# Strain along [0001] under uniaxial stress and the minimum direct gap of Al3AsP2 (P3m1)

This section asks one question. What strain along [0001] under uniaxial stress gives Al3AsP2 (P3m1) a minimum direct gap of 2.07 eV, within 0.01 eV? Runs with PBE in Elk settle it. The calculations can be done at -3.6, -2.4, -1.2 and 0 % only.

At 0 %, the first run yields 2.34 eV.

The search started from an extreme setting. That run gave a value that was too high. All remaining settings therefore lie on one side. The next choice was -1.2 %, which gave 2.30 eV.

The direction was right, the step too short. A run at -2.4 % goes further and gives 2.24 eV.

The value moved the right way but has not reached the target. We continue to -3.6 %. It yields 2.08 eV.

This is close enough to the target of 2.07 eV. The search stops here.